Using the unnamed code with PBEsol, Young's modulus is calculated candidate by candidate to find which of 13 crystals that contain oxygen reaches 145 GPa within 7 GPa. Previously calculated values of the volume per atom for all candidates are collected in the table that follows.

\begin{tabular}{lrr}
\hline
candidate & structure & volume per atom (Å³) \\
\hline
Ca2Ti2MnO8 & C2/m & 11.803 \\
Ba2NbFeO6 & P4/mmm & 13.023 \\
SiGeSn2O8 & P2/m & 10.353 \\
Lu2SO2 & Ima2 & 16.026 \\
Lu2Pb2O7 & C2/m & 16.546 \\
PbSO4 & Pmn2\_1 & 14.910 \\
NaInRe2O8 & I-4 & 15.646 \\
InFeO3 & R32 & 11.449 \\
Sr2HfPbO6 & Fm-3m & 14.403 \\
Ti2AlCuO6 & R3 & 9.701 \\
NbAlO4 & C2/m & 11.752 \\
MgZnGeSnO6 & R3 & 10.639 \\
CaFeO2 & P4/mmm & 11.224 \\
\hline
\end{tabular}

Among crystals that contain oxygen, a larger volume per atom has mostly gone with a lower Young's modulus in earlier results. The choice of candidates follows this trend.

Starting with MgZnGeSnO6 yields 171 GPa. Since the value is too high, InFeO3 is tried next, having a larger volume per atom of 11.449 Å³. It yields 166 GPa. From a straight line through the two latest points, the target lies near a volume per atom of 14.851 Å³. We calculate PbSO4, at 14.910 Å³, and obtain 45 GPa. The linear estimate for volume per atom is about 12.050 Å³. Of the remaining candidates, Ca2Ti2MnO8 (11.803 Å³) is nearest and returns 150 GPa. Matching the target of 145 GPa, this crystal is the one sought, found after four runs.